## Finding among crystals that contain selenium a crystal with a target band gap

Using r2SCAN+rVV10 in VASP, we calculated the band gap of one candidate at a time, looking among 14 crystals that contain selenium for a value of 0.804 eV within 0.060 eV. The calculations started from structures that had been relaxed with r2SCAN+D3(BJ).

We already had the mean atomic mass for all candidates, as shown in the table.

| candidate | structure | mean atomic mass (u) |
|---|---|---|
| W4TeSe7 | Pm | 117.98 |
| Mo2Se3S | P-3m1 | 76.81 |
| Al6Te2Se3S | Cm | 57.17 |
| Al4Se3S | Cm | 47.11 |
| ReMoSe4 | P-6m2 | 99.67 |
| HfTiTe2Se2 | Pm | 106.58 |
| Pt3MoTe2Se6 | Pmm2 | 117.52 |
| WSe3 | P4/mbm | 105.19 |
| BiSbTe2Se | P2_1/m | 132.98 |
| SnSeS | P2/m | 76.58 |
| ScAsTeSe2 | R3m | 81.08 |
| CdSe4S | Pmn2_1 | 76.73 |
| Mo4Te5Se3 | Pm | 104.89 |
| NbWSe3S | P3m1 | 90.95 |

Earlier data on crystals that contain selenium showed a higher mean atomic mass mostly paired with a smaller band gap. The next candidate was chosen with this in mind. A first run was made for Al4Se3S, giving 1.532 eV. The last value exceeded the target, so ScAsTeSe2, with its higher mean atomic mass of 81.08 u, was calculated next, giving 0.448 eV. According to a straight line through the two latest points, the target corresponded to a mean atomic mass near 69.92 u. We chose SnSeS, whose mean atomic mass of 76.58 u came closest, and obtained 1.085 eV. Since the last result was too high, a candidate with a higher mean atomic mass was taken. For Mo2Se3S (76.81 u), 0.654 eV was obtained. The value lay below the target, so the search moved to a lower mean atomic mass. For CdSe4S, with 76.73 u, the calculation gave 0.836 eV. With the value inside the tolerance around the target of 0.804 eV, this crystal was the answer, found after five runs.